The question for Mg3ZnO4 (R-3m) is at which strain along [0001] under uniaxial stress its band gap reaches 3.078 eV, within 0.008 eV. I am answering it with PBE calculations in Quantum ESPRESSO 7.5. I have set up calculations at -0.5, 0, +0.5 and +1 % only. Settings between these values are not possible.

My first calculation was at 0 %. The result is 3.140 eV. The result lies above the target. To find out which way to go, I added a run at +0.5 %, with a result of 3.102 eV. Drawing a straight line through the last two results, I estimate the target at roughly +0.82 %. I ran the closest available setting, +1 %, and got 3.064 eV. The results for +0.5 % and +1 %, two neighbouring settings, bracket the target of 3.078 eV, but both are outside the tolerance, so the search ends without a match. My closest result is 3.064 eV, for +1 %. A straight line between the two results meets the target at about +0.82 %.